We next determine the pressure that gives HgCdTe2 (P3m1) a minimum direct gap of 0.579 eV, within 0.010 eV, through a series of HSE06 calculations in PySCF. Before the calculations reported here, each structure was relaxed with LDA. Runs are available at 0, 1, 2 and 4 GPa and at no other settings.

At 0 GPa, the starting point, the result is 0.466 eV.

Because the first run was already at a limit of the range and came out too low, the remaining choices all fall on one side. 1 GPa was next in line and produced 0.524 eV.

From a straight line through the last pair of results, the target should be reached near 1.9 GPa. The nearest setting available to us is 2 GPa, and it yields 0.579 eV.

This meets the target of 0.579 eV within the tolerance, which concludes the search.